We want the biaxial strain in the (001) plane at which the minimum direct gap of Al2SbAs (P-4m2) comes to 1.222 eV, give or take 0.003 eV. Calculations with HSE03 in VASP should tell us. All structures used here come from an earlier relaxation with PBEsol. Keep in mind that the calculations can only be done at -2, -1, 0, +1 and +2 %.

First up is 0 %, giving 1.229 eV.
Since the result is too high and a single run gives no direction, we add a run at -2 %, which gives 1.239 eV.
A linear estimate from the last two points puts the target near +1.4 %, so we run the closest setting, +1 %, and get 1.222 eV.
That is inside the tolerance, so the search stops here after three runs.

The table below lists every run from this memo in the order it was carried out.

```
strain (%)  minimum direct gap (eV)
0                             1.229
-2                            1.239
1                             1.222
```